The question here is which of 15 crystals of space group P4/nmm has a transverse speed of sound of 3.2 km/s, within 0.1 km/s, where the transverse speed of sound is calculated with PET-OMAD-S in UPET one candidate at a time.

For guidance, the table below gives the known mean atomic mass of each candidate.

\begin{tabular}{lr}
\hline
candidate & mean atomic mass (u) \\
\hline
VWN & 82.93 \\
LiBe2Ge2 & 34.04 \\
CsMgBi & 122.06 \\
CaZnSbF & 61.55 \\
HfTaN & 124.48 \\
Mg2Ge & 40.41 \\
TiAu & 122.42 \\
TiCu & 55.71 \\
TiSiSe & 51.64 \\
YInN2 & 57.94 \\
BaZnAsF & 74.16 \\
TaNbN & 95.95 \\
TiTa2N & 105.94 \\
InAlN2 & 42.45 \\
BaHI & 88.41 \\
\hline
\end{tabular}

To pick candidates, we rely on what earlier results for crystals of space group P4/nmm show: those with a higher mean atomic mass mostly have a lower transverse speed of sound. Starting with HfTaN, the transverse speed of sound is 2.2 km/s. Below target. A candidate with a lower mean atomic mass is taken: VWN, mean atomic mass = 82.93 u, giving 3.3 km/s. With this result the search is complete, as this crystal is the one we set out to find.